Which of 10 crystals of space group C2/m has a minimum direct gap of 5.87 eV, within 0.08 eV? To find out, we run LDA calculations in GPAW, one candidate per run. One thing to keep in mind is that the structures were relaxed beforehand with a different method, HSE06.

The table gives the mean atomic mass for all the candidates, known beforehand.

```
candidate  mean atomic mass (u)
V2Zn2O7                    31.3
CdPb5S6                   111.7
AlWO4                      45.8
Sn2Te5                    125.1
BaW2Se6                   108.8
SiO2                       20.0
Ba2TaBiO6                  76.1
Mg2TiGeO6                  26.5
Sc5GaN6                    31.5
BaW2S6                     77.5
```

Earlier results for crystals of space group C2/m show that those with a higher mean atomic mass mostly have a smaller minimum direct gap, so we use that to choose.

1. Our first calculation is for AlWO4, which comes to 1.09 eV.
2. This undershoots. The search turns to SiO2, whose mean atomic mass is lower at 20.0 u. The result is 5.83 eV.

This is the crystal that meets 5.87 eV, and we stop.